### Setting the in-plane stress of Ga2GeBi2Te7 (P3m1) by varying the biaxial strain in the (0001) plane

Calculations with rev-vdW-DF2 in VASP 6.6.1 are used to find the biaxial strain in the (0001) plane at which Ga2GeBi2Te7 (P3m1) has an in-plane stress of 0.29 GPa, to within 0.07 GPa. No settings other than -1.5, -0.75, +0.75 and +1.5 % were considered in the runs.

The first calculation, at -0.75 %, results in -0.39 GPa.

The result is too low, and more stretching needs more tensile stress. The next setting is therefore +1.5 %, for which 0.51 GPa is obtained.

The target is estimated at about +0.95 % by a straight line through the last two points. A run at +0.75 %, the nearest available setting, gives 0.29 GPa.

This result lies within the tolerance, so no further runs are made.